The target was a band gap of 3.843 eV, with a tolerance of 0.200 eV, and the candidates were 16 crystals that contain silicon. Each run used MS2 in VASP 6.6.1 and covered a single candidate. The structures used here had first been relaxed with a different method, PBE.

The table below listed the candidates with their mean atomic mass, which was known before the search began.

```
candidate          mean atomic mass (u)
YAlSi2O7 (C2)                     25.82
Si4SnC5 (Imm2)                    29.11
Hf4PtSi3 (Pm)                    124.16
Si5Sn3 (P-43m)                    62.07
TiTaSi2 (Immm)                    71.25
Co2Ni3Si10 (Immm)                 38.32
Si2GeN4 (Pm)                      26.40
SiGe11 (Cm)                       68.92
Si2N2O (Cmc2_1)                   20.04
TaSiGe (Fdd2)                     93.89
LuYSi2O7 (C2)                     39.28
Zr2Si2GeSnN8 (Pm)                 38.72
Si2GeN4 (P2_1/m)                  26.40
YScSi2O7 (C2)                     27.46
HfSi (Cmmm)                      103.29
Ba5Si3 (I4/mcm)                   96.36
```

Earlier data on crystals that contain silicon showed a higher mean atomic mass mostly paired with a smaller band gap. The next candidate was chosen with this in mind.

The first candidate was TaSiGe, whose band gap came out as 0.000 eV.

The last value fell short of the target, so Co2Ni3Si10, with its lower mean atomic mass of 38.32 u, was calculated next, giving 0.000 eV.

The value lay below the target, so the search moved to a lower mean atomic mass. For YAlSi2O7, with 25.82 u, the calculation gave 5.149 eV.

A straight line through the last two results put the target at a mean atomic mass of about 28.99 u. Of the remaining candidates, Si4SnC5 came nearest, at 29.11 u, and gave 1.067 eV.

Since the value was below the target, the search moved to a lower mean atomic mass with Si2GeN4 (Pm), at 26.40 u, which gave 3.705 eV.

This crystal fell within the tolerance, so the search was complete after five runs.